# Determination of the biaxial strain in the (001) plane at which Si3GeO8 (P2/m) attains a specified volume per atom

The question considered is which biaxial strain in the (001) plane brings the volume per atom of Si3GeO8 (P2/m) to 8.71 Å³, with a tolerance of 0.01 Å³. It is answered by PBE calculations in GPAW. Calculations are available only at the following settings: -1, 0, +1 and +2 %.

The search begins at 0 %, where the result is 8.53 Å³. As stretching a crystal usually gives it more volume, and the value obtained so far was too low, the search continued with +2 %. The result was 8.71 Å³. The result is close enough to 8.71 Å³, so no further runs are needed. The search took two runs.